Which of the crystals that contain niobium has the wanted density of states near the Fermi level

I looked for a density of states near the Fermi level of 0.745 states/eV per atom, within 0.040 states/eV per atom, among 12 crystals that contain niobium. Each candidate was calculated in turn, using revPBE in SIESTA. These are the volumes per atom from earlier calculations, one per candidate.

| candidate | structure | volume per atom (Å³) |
|---|---|---|
| ScTaNb2Mn2 | Imm2 | 16.7 |
| Ta2Nb | CdI2 type | 19.1 |
| Ba2NbRuO6 | Fm-3m | 13.8 |
| Nb2Cu | P4/mmm | 18.5 |
| TiTaNb2N4 | R3m | 10.7 |
| Nb3Sn | Pm-3n | 19.2 |
| TiNbGe4 | F222 | 16.9 |
| Nb2Ge3C5 | R3m | 13.6 |
| NbW | Cmmm | 17.2 |
| NbMo2 | CdI2 type | 17.2 |
| HfNb2O6 | C222 | 24.3 |
| Sr2ZrNbO6 | P4/mmm | 14.2 |

The choice follows a trend seen for crystals that contain niobium: where the volume per atom is larger, the density of states near the Fermi level is mostly higher too.

I started with Ta2Nb, which gave 1.306 states/eV per atom. The result was above the target. So I went to a smaller volume per atom and chose Ba2NbRuO6 (13.8 Å³). That gave 0.349 states/eV per atom. A straight line through the two latest results hits the target at a volume per atom of about 16.0 Å³. The best match left is ScTaNb2Mn2, at 16.7 Å³, and it gave 0.738 states/eV per atom. This one fits, so I stopped here.